For BaCu2O2 (I4_1/amd), the minimum direct gap should reach 0.951 eV, within 0.020 eV. The task is to find the biaxial strain in the (110) plane at which this happens. Each run is a PBEsol calculation in Quantum ESPRESSO. Runs are possible only at the following settings: -3, -1.5, 0, +1.5 and +3 %.

The search begins at 0 %. Here the result is 1.263 eV. This value is too high. One run does not show which way to go. So a second run is made at -1.5 %. It gives 1.119 eV. A linear estimate from the last two runs puts the target near -3.3 %. The closest setting I can use is -3 %. The result there is 0.962 eV. This value is close enough to 0.951 eV. No further runs are needed.